### Adjustment of strain along [0001] under uniaxial stress to reach a set volume per atom for ScAlGaInO6 (R3)

Calculations with PBEsol in VASP were used to find at which strain along [0001] under uniaxial stress the volume per atom of ScAlGaInO6 (R3) came to 10.55 Å³, within 0.01 Å³. At no setting other than -1, -0.5, 0, +0.5 and +1 % was a run possible.

The first run, at 0 %, gave 10.60 Å³.

The value so far was too high. Since stretching a crystal usually gives it more volume, the next run used −1 %, which gave 10.55 Å³. This met the tolerance, and the search stopped after two runs.